Which of 9 crystals of four elements has a formation energy of -3.35 eV/atom, within 0.09 eV/atom? We calculate the formation energy one candidate at a time with PBEsol in VASP. We start from the mean atomic mass, already known for all candidates:

```
candidate   structure  mean atomic mass (u)
Zr2HfTiO8          Pm                  44.7
Rb2ScTlCl6      Fm-3m                  63.3
Mn2CoNi4Pd       Pmmm                  63.8
Ga2InBiO6       P-3m1                  55.9
GaBSO2           Ima2                  28.9
MnCo2Ni4Pd      P-4m2                  64.2
TaWTe3Se           Pm                 137.8
CaGdCuO4         I4mm                  46.4
AuSbTeSe          R3m                 131.3
```

Earlier results for crystals of four elements show that those with a higher mean atomic mass mostly have a higher formation energy. We use this to guide the choice. First comes TaWTe3Se, with a result of -0.30 eV/atom. Since the value is too high, we try Zr2HfTiO8, which has a lower mean atomic mass (44.7 u). It gives -3.31 eV/atom. So this crystal is the one we look for, found after two runs.